The question is what biaxial strain in the (0001) plane brings the volume per atom of SrCaO2 (R-3m) to 15.30 Å³, give or take 0.04 Å³. It is settled by PET-OMat-S+D3(BJ) calculations in UPET. Runs are possible only at -2, -1, 0, +1 and +2 %.

First run at 0 %: the result is 15.42 Å³. The value so far is too high. Since stretching a crystal usually gives it more volume, the next setting is −1 %, on the side this points to. It gives 15.21 Å³. The results for −1 % and 0 % lie on either side of 15.30 Å³. These are adjacent settings, so there is nothing left to try, and neither is within the tolerance. Of the two, −1 % comes closer with 15.21 Å³. Interpolating linearly gives about −0.6 % for the target.